I am looking for a crystal among 10 crystals that contain tin whose band gap is 3.9 eV, give or take 0.1 eV. Each candidate is calculated separately with r2SCAN in VASP. Before these calculations, all structures had been relaxed with PBEsol.

The mean atomic mass of each candidate is known in advance, as listed here.

```
candidate           mean atomic mass (u)
Mg2SiSnO6 (Cc)                        29
Hf3SnO8 (Pmmm)                        65
In2Ag7Au2Sn (Amm2)                   125
GeSnO4 (P2_1/m)                       43
CdSnO3 (Pnma)                         56
Sn3Se2S2 (P-1)                        83
Sr2ZrSnO6 (Amm2)                      48
Mg4SiSnO8 (F-43m)                     27
SnGeSiC (P3m1)                        58
SnPbSO2 (P4/mmm)                      78
```

Earlier results for crystals that contain tin show that those with a higher mean atomic mass mostly have a smaller band gap. This relation guides the choice among the candidates.

The first calculation, for Sr2ZrSnO6, gives a band gap of 3.4 eV. Since the result is below the target, I picked a crystal with a lower mean atomic mass: GeSnO4, at 43 u. It gives 2.0 eV. With GeSnO4 the result moved away from the target. So mean atomic mass alone does not settle it, and I continue. Since the result is below the target, I picked a crystal with a lower mean atomic mass: Mg4SiSnO8, at 27 u. It gives 3.9 eV. This is the crystal I was looking for, so the search ends here.